The task is to find which of 8 crystals of four elements has a band gap of 1.967 eV, within 0.100 eV. The band gap is calculated with HSEsol in VASP 6.6.1, one candidate at a time. The crystal structures had been relaxed beforehand with another method, LDA. The following table lists the known mean atomic mass of every candidate.

<table>
<tr><th>candidate</th><th>structure</th><th>mean atomic mass (u)</th></tr>
<tr><td>LuTaSi2O8</td><td>I-4m2</td><td>45.0</td></tr>
<tr><td>BaSrTi2O6</td><td>Cm</td><td>41.7</td></tr>
<tr><td>Zn6Te2SeS3</td><td>P3m1</td><td>68.6</td></tr>
<tr><td>Na2H2SeO</td><td>Pm</td><td>23.8</td></tr>
<tr><td>Cd6Te2SeS3</td><td>P3m1</td><td>92.1</td></tr>
<tr><td>ZnIn2Se2S2</td><td>Cmm2</td><td>73.9</td></tr>
<tr><td>Ba2HfPbO6</td><td>P4/mmm</td><td>75.6</td></tr>
<tr><td>Ba2HfTiO6</td><td>Pmm2</td><td>59.7</td></tr>
</table>

For crystals of four elements, previous results indicate that the mean atomic mass and the band gap tend to move in opposite directions, those with a higher mean atomic mass mostly having a smaller band gap. We use this to pick candidates.

The first candidate is Cd6Te2SeS3, whose band gap comes out as 0.810 eV. Too low. Following the rule of thumb, we choose ZnIn2Se2S2, whose mean atomic mass of 73.9 u is lower, and find 1.968 eV. This crystal is therefore the one we were looking for.